Searching among crystals that contain indium for a chosen volume per atom

The task is to pick, from 8 crystals that contain indium, a crystal with a volume per atom of 30.61 Å³ within 0.70 Å³. We calculate the volume per atom with PBE in GPAW 26.7.0, one candidate at a time.

The candidates and their known mean atomic mass are these:

```
candidate          mean atomic mass (u)
Cs2ScInI6 (Fm-3m)                   119
Al2In2Sb3P (Pmm2)                    85
YScIn (P3m1)                         83
In2H2Cl3F (Fmmm)                     45
NbInO4 (Pban)                        45
GaIn2AsP2 (Imm2)                     73
ScAlInN3 (P3m1)                      38
GaInAs2 (R-3m)                       84
```

For crystals that contain indium, a higher mean atomic mass mostly goes with a larger volume per atom, as earlier results show. We use this to choose among the candidates.

A first calculation for GaIn2AsP2 yields a volume per atom of 25.51 Å³. The value lies below the target, so the next candidate should have a higher mean atomic mass. We choose GaInAs2 (84 u) and obtain 21.61 Å³. The result for GaInAs2 moved away from the target, against the rule of thumb, so the mean atomic mass is evidently not all that matters. Since the result is too low, we move to Cs2ScInI6, whose mean atomic mass of 119 u is higher. Its result is 48.74 Å³. The value lies above the target, so the next candidate should have a lower mean atomic mass. We choose Al2In2Sb3P (85 u) and obtain 30.21 Å³. That settles the search: this crystal is the one that was looked for.